# The maximum zone-centre phonon frequency without LO shift across crystals of space group P-4m2 and the choice of a candidate

The task is to identify, among 12 crystals of space group P-4m2, a crystal whose maximum zone-centre phonon frequency without LO shift equals 112.69 cm⁻¹ within 10.00 cm⁻¹. Calculations are performed with PBE in VASP for one candidate at a time. Earlier calculations provide the volume per atom for every candidate, and these values are collected in the table below.

| candidate | volume per atom (Å³) |
|---|---|
| ZnSnAs2 | 26.288 |
| Al3GaSb2P2 | 25.092 |
| AlBSb2 | 24.063 |
| HgCdSe2 | 30.334 |
| MgCdTe2 | 35.326 |
| SiGe2Sn | 25.657 |
| Pb2TeSe | 44.924 |
| ZnSnP2 | 23.205 |
| ScAlN2 | 12.590 |
| ZnSnSb2 | 32.698 |
| Ga2PN | 15.971 |
| Zr2HfTiSe8 | 23.533 |

Earlier results for crystals of space group P-4m2 show that those with a larger volume per atom mostly have a lower maximum zone-centre phonon frequency without LO shift, and this guides the choice of the next candidate. We begin with ScAlN2, and the calculation gives 643.16 cm⁻¹. This is too high, so the next candidate should have a larger volume per atom. We choose MgCdTe2, whose volume per atom is 35.326 Å³, and obtain 246.53 cm⁻¹. From the last two results on a straight line, the target lies at about 42.998 Å³ in volume per atom. The run on Pb2TeSe (44.924 Å³) gives 117.37 cm⁻¹. This crystal thus meets the target within the tolerance, which concludes the search after three runs.